PET-OMat-S calculations in UPET 0.3.1 are used to find the thickness of a film with (010) faces at which the mean nearest-neighbour distance of CoNiGe2 (Pmn2_1) equals 2.354 Å to within 0.001 Å. Runs are available at 5.3, 10.7, 16 and 21.3 Å and at no other settings.

The search opens with a run at 21.3 Å, which gives 2.352 Å. With the starting setting at the edge of what is available and its result below the target, the search can only proceed in one direction. It moves to 10.7 Å, where the calculation returns 2.358 Å. Between 10.7 Å and 21.3 Å the result crosses the target, so the next run is at 16 Å. It gives 2.354 Å. That is within the tolerance, and the search stops here, after three runs in total.